A volume per atom of 12.550 Å³, within 0.200 Å³, is the target. The 11 candidates are crystals that contain nickel, and each is calculated individually with PET-MAD-S 1.6 in UPET.

The mean atomic mass of each candidate is already known and listed below.

```
candidate         structure  mean atomic mass (u)
NiCuSb2               P-3m1                  91.4
CaNi2As2             I4/mmm                  61.5
NiPtSi2              Pmn2_1                  77.5
Ti2Ni          antifluorite                  51.5
TiAl8Co4NiPt2          Imm2                  59.3
CoNi3Si8               Pmmm                  38.3
CoNi3Si4                 R3                  43.4
Ni2PI                    Cm                  68.8
BaNiSnTe4               I-4                 117.9
Sc2Ni2Sn             P4/mbm                  65.2
NiRu2                P4/nmm                  86.9
```

Earlier results for crystals that contain nickel point to a relation between mean atomic mass and volume per atom. A higher mean atomic mass mostly comes with a larger volume per atom. The search is guided by this relation. The search starts with NiCuSb2, which gives 18.210 Å³. The result is above the target. The next candidate, Ni2PI, has a lower mean atomic mass of 68.8 u and gives 17.617 Å³. Since the result is too high, Ti2Ni is chosen next for its lower mean atomic mass of 51.5 u. It yields 16.277 Å³. Since the result lies above the target, a crystal with a lower mean atomic mass is taken next: CoNi3Si8, at 38.3 u, which gives 12.731 Å³. This value is within the tolerance. The search thus ends after four runs with this crystal.